# Memo: which of the crystals of three elements meets the wanted formation energy

Goal: among 15 crystals of three elements, find one with a formation energy of -2.69 eV/atom within 0.10 eV/atom. The formation energy is computed with HSE06 in the unnamed code for one candidate after another. From earlier calculations I already have the mean nearest-neighbour distance of every candidate. They are listed here.

| candidate | mean nearest-neighbour distance (Å) |
|---|---|
| LiAlTe2 (I-42d) | 2.6594 |
| Mg2TaO3 (Immm) | 2.0653 |
| Cu2GeS3 (Cm) | 2.2276 |
| Ta3MoN4 (P-6m2) | 2.2015 |
| SnPb3S4 (C2/m) | 2.9400 |
| MgCdS2 (P3m1) | 2.4788 |
| Ti2Pb2O5 (P4/mmm) | 2.1277 |
| Ti3Al2W (P4/mmm) | 2.7375 |
| ZrNiO3 (R-3) | 2.0365 |
| NbCrMo (Imma) | 2.6343 |
| TiMoN2 (P312) | 2.1271 |
| Mg3BeC2 (Pn-3m) | 2.2500 |
| ZrCoO3 (R-3) | 2.0389 |
| SrMgO2 (P4/mmm) | 2.3919 |
| NbNi2Rh (P4/mmm) | 2.5946 |

For crystals of three elements, earlier results link a larger mean nearest-neighbour distance to a higher formation energy in most cases. That guided which candidate I took. The first calculation, for Mg3BeC2, gives a formation energy of 0.33 eV/atom. That is too high, so the next candidate should have a smaller mean nearest-neighbour distance. I chose ZrNiO3, whose mean nearest-neighbour distance is 2.0365 Å. It gives -2.64 eV/atom. This crystal meets the criterion, so I stopped after two runs.